At which biaxial strain in the (100) plane does the mean nearest-neighbour distance of W2Mo2Se7S (Cm) reach 2.5021 Å, within 0.0009 Å? We answer this with CHGNet 0.3.0+D3(BJ) calculations in the chgnet package. The available settings are -1.5, -0.75, 0, +0.75 and +1.5 %. No other settings can be run.

At +0.75 %, the first run gives 2.5082 Å. So far the result is too high. We know that stretching a crystal usually moves its atoms apart. This points to −0.75 %, which gives 2.4982 Å. A straight line through the last two runs reaches the target near −0.17 %. The closest available setting is 0 %, which gives 2.5026 Å. This is within the tolerance, so the search ends.